# Selecting among crystals of space group R-3m that contain gallium by formation energy

Among 15 crystals of space group R-3m that contain gallium, the one with a formation energy of -0.447 eV/atom, within 0.080 eV/atom, was sought by calculating one candidate after another with PET-MAD-S 1.6 in UPET. The table below lists the mean nearest-neighbour distance of each candidate, as known from earlier calculations.

| candidate | mean nearest-neighbour distance (Å) |
|---|---|
| Ga2SbCl | 2.8556 |
| ScAl2GaN4 | 2.0758 |
| CaGa2 | 2.6548 |
| Hf2GaC | 2.4309 |
| Sc3GaN4 | 2.1994 |
| Mg4GaSb | 2.7473 |
| Al4GaN5 | 2.0294 |
| Na6AlGaF12 | 2.0168 |
| AlGaAg6F12 | 2.0299 |
| GaPb | 3.1824 |
| GaCuTe2 | 2.8041 |
| GaInBi2 | 3.0124 |
| Na6ZnGa2 | 2.8818 |
| AlGaAu6F12 | 2.0346 |
| AlGaCu6F12 | 1.9133 |

The choice of candidates was guided by a trend seen earlier for crystals of space group R-3m that contain gallium: where the mean nearest-neighbour distance is larger, the formation energy is mostly higher as well.

Starting with ScAl2GaN4, the calculation yields -1.312 eV/atom. The value is too low, which points to a crystal with a larger mean nearest-neighbour distance, and Hf2GaC, whose mean nearest-neighbour distance is 2.4309 Å, yields -0.854 eV/atom. A straight line through the last two results puts the target at a mean nearest-neighbour distance of about 2.7465 Å. Of the candidates left, Mg4GaSb comes nearest, at 2.7473 Å, and it gives -0.308 eV/atom. A linear estimate from the two latest results places the target near a mean nearest-neighbour distance of 2.6668 Å, so CaGa2, whose mean nearest-neighbour distance of 2.6548 Å is the closest among those remaining, is next. It gives -0.429 eV/atom. This is the crystal the search was looking for, so no further candidates were examined.